**Which pressure gives TaB2 (P6/mmm) the wanted basal-plane Drude plasma energy**

Which pressure puts the basal-plane Drude plasma energy of TaB2 (P6/mmm) at 8.96 eV, allowing 0.01 eV either way? Runs with PBE in VASP 6.6.1 provide the answer. Runs were possible at a fixed set of values, namely 0, 2, 4 and 6 GPa.

At 0 GPa, the first calculation yields 8.90 eV. Starting at one end of the range gave a value below the target. The search can now only go in one direction. It continues with 4 GPa. The result there is 9.01 eV. Following a straight line through the last two points leads to about 2.2 GPa. The nearest setting on offer is 2 GPa, and it yields 8.96 eV. This result is close enough to the target of 8.96 eV. The search is over after three runs.

The table below lists every run described above, in the order in which it was made.

```
pressure (GPa),basal-plane Drude plasma energy (eV)
0,8.90
4,9.01
2,8.96
```